### Finding a crystal with a chosen mean nearest-neighbour distance among crystals of space group P1

We have 8 crystals of space group P1 and want the one whose mean nearest-neighbour distance is 2.2429 Å, give or take 0.0200 Å. Each candidate is calculated separately with PBE in VASP.

The table below gives the known mean atomic mass of each candidate.

| candidate | mean atomic mass (u) |
|---|---|
| Li2Al2SiGe3O12 | 25.3 |
| Li2In2SiGe3O12 | 34.1 |
| Ba3SrIn4O10 | 62.2 |
| Li2Ga2SiGe3O12 | 29.6 |
| W2MoTeO12 | 49.0 |
| Co2Ni2SiGe3 | 60.2 |
| Si5Ge7P16 | 40.9 |
| Al5Sb2AsP2 | 51.5 |

Looking at earlier results for crystals of space group P1, the ones with a higher mean atomic mass mostly show a larger mean nearest-neighbour distance, so the mean atomic mass serves as a guide in the choice.

For W2MoTeO12, the first one tried, the mean nearest-neighbour distance is 1.8388 Å. To bring the value up, the next candidate needs a higher mean atomic mass. That is Ba3SrIn4O10, with 62.2 u, which gives 2.2294 Å. So this crystal is the one, found after two runs.